On the pressure required for a given volume per atom of TiB2 (P6/mmm)

This section seeks the pressure that brings the volume per atom of TiB2 (P6/mmm) to 8.130 Å³ within 0.010 Å³, using a series of PET-OMAD-S calculations in UPET. The set of settings at which calculations were possible is limited to 0, 2.5, 5 and 7.5 GPa.

At 0 GPa, the initial run yields 8.374 Å³. At this stage the result is too high. It is known that pressure lowers the volume per atom, and the search therefore moves to 5 GPa. This setting gives 8.209 Å³.

The last two results, joined by a straight line, indicate a setting of about 7.4 GPa. The next run uses the closest available value, 7.5 GPa, and gives 8.131 Å³. Since this agrees with the target of 8.130 Å³ to within the tolerance, the search concludes after three runs.

The following table gathers the runs described in this section, listed in the order in which they were performed.

| pressure (GPa) | volume per atom (Å³) |
|---|---|
| 0 | 8.374 |
| 5 | 8.209 |
| 7.5 | 8.131 |